## Selecting from crystals that contain selenium by minimum direct gap

Among 13 crystals that contain selenium, one with a minimum direct gap within 0.1 eV of 0.8 eV is sought. Calculations with PBE in Elk are run for one candidate at a time. All structures were first relaxed with PBE+D3(BJ), and these relaxed structures were used here.

Known values of mean atomic mass for all candidates are listed here.

```
candidate   structure  mean atomic mass (u)
WSeS            P-6m2                 98.29
HfSe2       CdI2 type                112.14
InSe            P-6m2                 96.90
GaInSe2           R3m                 85.62
GaIn3Se2S2       P3m1                 79.53
Al4Se3S          P3m1                 47.11
SnSe2       CdI2 type                 92.22
Sn2Se3S            Pm                 84.40
MoSeS           P-3m1                 68.99
WMoSe2S2         P3m1                 83.64
Al2SeS          P-6m2                 41.25
WSeS            P-3m1                 98.29
Bi2Se3           R-3m                130.97
```

The choice of candidates follows a pattern seen in earlier results for crystals that contain selenium: a higher mean atomic mass mostly comes with a smaller minimum direct gap.

1. First in line is Al2SeS, with a minimum direct gap of 2.3 eV.
2. Since the value is above the target, a candidate with a higher mean atomic mass is chosen: SnSe2, at 92.22 u. Its result is 0.8 eV.

That makes it the crystal sought, and the search stops after two runs.